Which of these 9 crystals that contain yttrium has a formation energy of -2.374 eV/atom, within 0.100 eV/atom? The formation energy is calculated with PBE in VASP 6.6.1, one candidate at a time.

The volume per atom of every candidate is already known from earlier calculations:

| candidate | volume per atom (Å³) |
|---|---|
| LaYAl2O6 (I-42m) | 10.74 |
| YN (P6_3/mmc) | 17.24 |
| LaYAl2Si2 (Imm2) | 21.62 |
| YMnNi (Pnma) | 17.91 |
| YMg2PO6 (Cc) | 11.62 |
| YTaO4 (C2/c) | 12.55 |
| YInN2 (P4/mmm) | 14.04 |
| Y6Ni12Au4Pt (Im-3m) | 16.59 |
| YSc3In3N7 (I4mm) | 12.69 |

Among crystals that contain yttrium, a larger volume per atom has mostly gone with a higher formation energy in earlier results, and the search uses that as a guide.

1. The search begins with YTaO4, at -3.280 eV/atom.
2. Since that is too low, we pick Y6Ni12Au4Pt, whose volume per atom is larger at 16.59 Å³. Its result is -0.488 eV/atom.
3. Going by a linear estimate through the last two results, the target needs a volume per atom of about 13.86 Å³. Next is YInN2, closest at 14.04 Å³, which gives -0.684 eV/atom.
4. That is too high, so next comes a crystal with a smaller volume per atom: YSc3In3N7, at 12.69 Å³. It gives -0.893 eV/atom.

This search comes up empty. The results from four runs and the selection rule put the wanted volume per atom between 12.55 Å³ and 12.69 Å³, and no remaining candidate has a value in that span. For reference, the closest was YTaO4 at -3.280 eV/atom.